At which biaxial strain in the (0001) plane does the minimum direct gap of In2AsP (P3m1) reach 0.23 eV, within 0.01 eV? We answered this with calculations using r2SCAN in the unnamed code. Calculations are available only at 0, +1, +2 and +3 %, so the answer is limited to these settings.

At 0 %, the starting point, the result is 0.45 eV.

With the first run at an extreme setting giving too high a value, there was only one way to go, and +1 % was run next, giving 0.40 eV.

That step went the right way but not far enough, so we moved further to +2 %, which gives 0.29 eV.

By a linear estimate from the last two results the target lies near +2.5 %, so the next run was at +3 %, the closest available, giving 0.23 eV.

That is close enough to the target, 0.23 eV, and the search stops here after four runs.